Finding the pressure at which Pt2Ge (P6_3/mmc) reaches a target density

The question is at which pressure the density of Pt2Ge (P6_3/mmc) reaches 16.522 g/cm³, within 0.070 g/cm³. This can be answered with calculations using PBE in CP2K. Only the following settings can be run: 0, 5, 10 and 15 GPa.

A first run at 0 GPa comes out at 15.987 g/cm³. So far the result is too low, and because pressure raises the density, the search moves to 5 GPa. That run gives 16.486 g/cm³. That counts as a match for the target, and the search is finished after two runs.